**Search over pressure for a chosen volume per atom of NaNbSb2O6 (P4mm)**

At which pressure does the volume per atom of NaNbSb2O6 (P4mm) come to 13.938 Å³, within 0.030 Å³? Calculations with MACE-MPA-0+D3(BJ) in MACE 0.3.16 answer this. Results are available for 0, 1, 2 and 4 GPa, and nowhere in between.

The search opens with a run at 0 GPa, which gives 14.534 Å³. The value so far is too high. Since pressure lowers the volume per atom, the next run uses 1 GPa, which gives 14.363 Å³. By a linear estimate from the last two runs, the target lies at about 3.5 GPa. Running at 4 GPa, the nearest available setting, gives 13.928 Å³. With the target of 13.938 Å³ met within the tolerance, the search ends.